**Finding the strain along [100] under uniaxial stress that gives W3Mo (P2/m) a chosen uniaxial stress**

Here the task is to find the strain along [100] under uniaxial stress that brings the uniaxial stress of W3Mo (P2/m) to 2.7 GPa, with a tolerance of 0.6 GPa. The runs are done with PBEsol in VASP 6.6.1. For this question I work with the settings -1.5, -0.75, +0.75 and +1.5 % only, because those are the ones at which a run can be done.

I begin at −1.5 %, which gives −5.7 GPa. I have a value that is too low. Because more stretching needs more tensile stress, the next setting to try is −0.75 %, and it yields −2.8 GPa. From a straight line through the two latest points I estimate about +0.67 %. So I run at +0.75 %, the nearest setting available, and find 2.7 GPa. The result lies within the tolerance of the target, so I am done after three runs.